**Finding the strain along [001] under uniaxial stress that gives PdPt2IrSi4 (Pm) the wanted mean nearest-neighbour distance**

For PdPt2IrSi4 (Pm), we look for the strain along [001] under uniaxial stress at which the mean nearest-neighbour distance comes to 2.4350 Å, allowing 0.0004 Å either way. We use MACE-MPA-0 in MACE 0.3.16 for each calculation. Only the settings -1.5, 0, +1.5 and +3 % can be used for the runs, so we have to pick from this list.

We start at 0 % and get 2.4319 Å.
Our result is too low, so we need to move the setting. We know that stretching a crystal usually moves its atoms apart. That points us to +1.5 %, which gives 2.4349 Å.
This falls within the tolerance, so the search is finished.